Screening crystals that contain boron for a target Young's modulus

Among 16 crystals that contain boron, I looked for one with a Young's modulus of 239.1 GPa within 10.0 GPa, calculating the Young's modulus with PET-OMat-S+D3(BJ) in UPET for one candidate at a time. The mean nearest-neighbour distance of every candidate is known from earlier calculations and is given in the following table.

```
candidate	mean nearest-neighbour distance (Å)
Ga3BSbAs3 (Cm)	2.309
LiAgB2S4 (I-4)	2.062
AlGaB2N4 (Cm)	1.666
InBN2 (P-4m2)	1.781
AlBN2 (P3m1)	1.640
Al2B2AsPN2 (P-6m2)	1.848
B4Sb2AsP (I-42m)	2.064
AlInBN3 (P2_1)	1.732
GaInBP3 (P3m1)	2.192
In2BAs2P (I-4m2)	2.362
BP (zinc blende)	1.949
In2BN3 (Cmc2_1)	1.783
InBAsP (R3m)	2.138
AlBP2 (P-6m2)	2.094
Al5B2P7 (Imm2)	2.171
BN (zinc blende)	1.560
```

I chose candidates using a trend seen in earlier results for crystals that contain boron: those with a larger mean nearest-neighbour distance mostly have a lower Young's modulus. The search opened with AlInBN3, which yielded 322.2 GPa. This is too high, so I turned to a crystal with a larger mean nearest-neighbour distance: Al2B2AsPN2, whose mean nearest-neighbour distance is 1.848 Å. It gave 114.4 GPa. Drawing a straight line through the two most recent points, I expect the target at a mean nearest-neighbour distance of roughly 1.778 Å. I therefore calculated InBN2, whose mean nearest-neighbour distance of 1.781 Å is the closest left, and obtained 278.4 GPa. A straight line through the last two results puts the target at a mean nearest-neighbour distance of about 1.797 Å. Of the remaining candidates, In2BN3 comes closest, at 1.783 Å, and it gave 236.6 GPa. This matches the target of 239.1 GPa within the tolerance, so the search ended here after four runs.